## Setting the pressure to hit a target lattice parameter c for Li2TiGeO5 (P4/nmm)

To find the pressure that gives Li2TiGeO5 (P4/nmm) a lattice parameter c of 4.0806 Å (within 0.0200 Å), I ran UPET with PET-OMat-S at several settings. Keep in mind that the settings are limited to 0, 5, 10 and 15 GPa.

I started at 0 GPa. That gave 4.5264 Å. So far the value is too high. Since pressure usually shortens the lattice parameters, the next setting should be 5 GPa. It gives 4.3266 Å. From the last two runs, a linear estimate gives roughly 11.2 GPa. So I ran 10 GPa, the nearest setting. That gave 4.1904 Å. A straight line through the last two runs reaches the target at about 14.0 GPa. The nearest available setting is 15 GPa. It gave 4.0847 Å. This lies within the tolerance of the target. The search took four runs.